## Determination of the share of Si replaced by Ge at which SiC (wurtzite) attains a prescribed volume per atom

The share of Si replaced by Ge at which the volume per atom of SiC (wurtzite) attains 10.465 Å³, to within 0.090 Å³, is to be determined. For this purpose, calculations are carried out with PET-OMat-S using UPET. The settings open to calculation are restricted to 0, 16.7, 50, 83.3 and 100 %.

At 83.3 %, the first run yields 11.899 Å³. Because the value is too high and the direction of the required change is not yet known, a second calculation is performed at 16.7 %. The result is 10.770 Å³. The direction of the last step was correct, but its size was too small. At 0 %, further along, 10.502 Å³ is obtained. With this result the target of 10.465 Å³ is reached within the tolerance, and the search is ended.